The task is to pick out, from 9 crystals that contain hafnium, a crystal whose density is 12.6 g/cm³ within 0.2 g/cm³. Each candidate is calculated in turn with SevenNet-l3i5, using SevenNet.

The table below gives the known mean atomic mass of each candidate.

```json
[
  {"candidate": "Hf3Mo2N5", "structure": "Immm", "mean atomic mass (u)": 79.7},
  {"candidate": "HfMo2N3", "structure": "P-3m1", "mean atomic mass (u)": 68.7},
  {"candidate": "Hf3Ti5N8", "structure": "P-4m2", "mean atomic mass (u)": 55.4},
  {"candidate": "HfZnIn2O6", "structure": "P-6m2", "mean atomic mass (u)": 57.0},
  {"candidate": "Hf2Si3GeN8", "structure": "Cm", "mean atomic mass (u)": 44.7},
  {"candidate": "ZrHf3O8", "structure": "C2/c", "mean atomic mass (u)": 62.9},
  {"candidate": "HfTa3O8", "structure": "Cmmm", "mean atomic mass (u)": 70.8},
  {"candidate": "HfC", "structure": "rock salt", "mean atomic mass (u)": 95.3},
  {"candidate": "Hf4Ni7Ge6", "structure": "Im-3m", "mean atomic mass (u)": 91.8}
]
```

The choice was guided by earlier results for crystals that contain hafnium, where those with a higher mean atomic mass mostly had a higher density.

I started with Hf3Ti5N8, which gave 8.8 g/cm³. The value is too low, so the next choice was Hf4Ni7Ge6, whose mean atomic mass is higher at 91.8 u. It came out at 10.8 g/cm³. Since the result is below the target, I moved to a higher mean atomic mass and took HfC (95.3 u), which gave 12.6 g/cm³. Since that is close enough to 12.6 g/cm³, this crystal is the one the search was meant to find, and the search ends after three runs.